# Strain along [1-100] under uniaxial stress required for a chosen density in TaN (WC type)

We looked for the strain along [1-100] under uniaxial stress that brings the density of TaN (WC type) to 14.658 g/cm³ (tolerance 0.010 g/cm³), calculating with revPBE in GPAW 26.7.0. The settings open to us are limited to 0, +0.8, +1.6 and +2.4 %.

We started at +2.4 %, which gives 14.440 g/cm³. Because stretching a crystal usually lowers its density, a result that is too low calls for a move towards +1.6 %. That run gives 14.512 g/cm³.

From the last two runs, a linear estimate gives roughly −0.02 %. The run at 0 %, the closest available, yields 14.653 g/cm³. That meets the tolerance, and the search finishes after three runs.